Using VASP 6.6.1 with PBEsol, we change the biaxial strain in the (0001) plane for NaScO2 (R-3m) until its static permittivity lies within 0.30 of 14.69. No setting other than -1.5, 0, +1.5 and +3 % can be run.

A first calculation at 0 % yields 15.85. The value is too high, and with only one run the direction is open, so a second run is made at +1.5 %. Result: 17.62. A straight line through the last two results points to roughly −1.0 %. We take −1.5 %, the nearest setting available, and get 14.57. That meets the target 14.69 within the tolerance. Search complete after three runs.

All runs described above appear below in the order in which they were carried out.

| strain (%) | static relative permittivity |
|---|---|
| 0 | 15.85 |
| 1.5 | 17.62 |
| −1.5 | 14.57 |